# Choosing among crystals of space group C222_1 to match a set band gap

The aim is to find a crystal among 8 crystals of space group C222_1 whose band gap is 6.42 eV, accurate to 0.10 eV. Candidates are run one at a time with PBEsol in VASP. We already have the volumes per atom of all the candidates from earlier work:

\begin{tabular}{lr}
\hline
candidate & volume per atom (Å³) \\
\hline
Na2ZnSnO4 & 15.0 \\
Ga2AgAsSeS & 22.7 \\
TlFeNiTeS & 20.3 \\
Se2C & 20.2 \\
SnSe2 & 34.2 \\
SiCO4 & 10.2 \\
Al3AsP2 & 21.2 \\
Na2ZnGeO4 & 13.5 \\
\hline
\end{tabular}

The choice is guided by earlier results for crystals of space group C222_1, in which candidates with a larger volume per atom mostly have a smaller band gap.

The first candidate is Se2C, and its band gap comes out as 0.77 eV.

This is below the target, so we move to a crystal with a smaller volume per atom, namely Na2ZnGeO4 (13.5 Å³), which gives 2.60 eV.

The value falls short of the target, which points to a smaller volume per atom. The next candidate is SiCO4, with 10.2 Å³, giving 6.44 eV.

That makes this the crystal we were after, and the search is complete.